Among 15 crystals that contain indium, I look for one whose effective electron mass is 0.245 mₑ within 0.009 mₑ. Each candidate gets its own WC calculation in FLEUR. I took the structures from an earlier relaxation with PBE.

The table gives the band gap of each candidate, taken from earlier calculations.

```
candidate          band gap (eV)
ScAlIn2N4 (P2/m)           0.727
ScIn3O6 (R-3)              1.780
ScInN2 (P3m1)              1.304
In2CdTe2Se2 (C2)           0.619
Y2ScInN4 (R-3m)            0.803
YScIn2N4 (Pmm2)            1.250
AlIn3O6 (R3)               1.482
ZnGaInTe4 (I-4)            0.800
YSc2InN4 (P2/m)            0.753
AlGaIn2O6 (P-6m2)          1.538
AlIn2AsP2 (P3m1)           0.693
Y2ScInN4 (I4/mmm)          0.439
GaInO3 (P6_3/mmc)          1.203
Sc2InBN4 (P3m1)            1.038
Ga5InAs3P3 (P3m1)          0.342
```

For crystals that contain indium, earlier results link a larger band gap to a larger effective electron mass in most cases. I pick candidates with this in mind.

First I calculate In2CdTe2Se2 and get 0.092 mₑ. That is too low, so I take a crystal with a larger band gap next: ScInN2, whose band gap is 1.304 eV. It gives 0.194 mₑ. A straight line through the last two results puts the target at a band gap of about 1.647 eV. Of the candidates left, AlGaIn2O6 comes nearest, with 1.538 eV, and it gives 0.216 mₑ. The result is below the target. Next is ScIn3O6, with a larger band gap of 1.780 eV, which gives 0.239 mₑ. That matches the target of 0.245 mₑ within the tolerance, and I stop after four runs.